This memo describes a search among 13 crystals of space group I4/mmm for a crystal whose density is 4.5 g/cm³, within 0.2 g/cm³. Each candidate is calculated in turn with PBE in GPAW 26.7.0.

For each candidate, the mean atomic mass is already known and is given in the following table.

| candidate | mean atomic mass (u) |
|---|---|
| MgFe2B2 | 31.5 |
| HfGa8 | 81.8 |
| LuNi2B2C | 54.3 |
| LaNi2Si2 | 62.5 |
| Y2Al5In | 53.4 |
| Na2HgO2 | 55.7 |
| Sr2CrO4 | 41.6 |
| K5Sr2As3 | 59.5 |
| LuOs2Si2 | 122.3 |
| SrO2 | 39.9 |
| Cs2AgF4 | 64.2 |
| Zn3Ge | 67.2 |
| Li2Zn | 26.4 |

Among crystals of space group I4/mmm, a higher mean atomic mass has mostly gone together with a higher density in earlier results, and the search uses this to choose the next candidate.

A first calculation for Zn3Ge gives a density of 6.9 g/cm³. The result is above the target. We therefore move to a crystal with a lower mean atomic mass, namely SrO2 (39.9 u), which gives 4.6 g/cm³. With this result, the search for a crystal near 4.5 g/cm³ is complete.